Among 12 films with (11-20) faces, one with an ionisation energy of 4.3 eV is sought, within 0.1 eV. The ionisation energy comes from LAK runs in VASP, one candidate after the other. Structures had been relaxed with r2SCAN before these calculations.

Earlier calculations give the band gap of each candidate:

| candidate | crystal structure | film | band gap (eV) |
|---|---|---|---|
| CaGaGeH(11-20) | P3m1 | 10.4 Å | 0.7 |
| KClO3(11-20) | R3m | 11.4 Å | 6.0 |
| GaBP2(11-20) | R3m | 7.1 Å | 1.2 |
| ZnHgTeSe(11-20) | P3m1 | 8.6 Å | 1.5 |
| Be4CdSe2S3(11-20) | R3m | 7.2 Å | 3.2 |
| GaInAs2(11-20) | P3m1 | 8.3 Å | 1.7 |
| ZnHgSeS(11-20) | P3m1 | 8.1 Å | 1.9 |
| Zn2BeS3(11-20) | P3m1 | 5.5 Å | 3.2 |
| Ba2TlPCl2(11-20) | P-6m2 | 8.9 Å | 0.6 |
| Al3GaInP5(11-20) | R3m | 7.8 Å | 2.0 |
| Cs3BrCl2(11-20) | P-3m1 | 9.9 Å | 4.4 |
| GaIn4As5(11-20) | R3m | 6.4 Å | 0.8 |

Earlier results for films with (11-20) faces suggest that a larger band gap usually comes with a higher ionisation energy. The search uses this. GaIn4As5(11-20) comes first. Its ionisation energy is 5.2 eV. Too high. Next comes Ba2TlPCl2(11-20), with a smaller band gap of 0.6 eV. Result: 2.9 eV. The last result is too low. A larger band gap points to CaGaGeH(11-20) (0.7 eV), which gives 4.3 eV. The result lies within the tolerance, so this is the crystal being sought.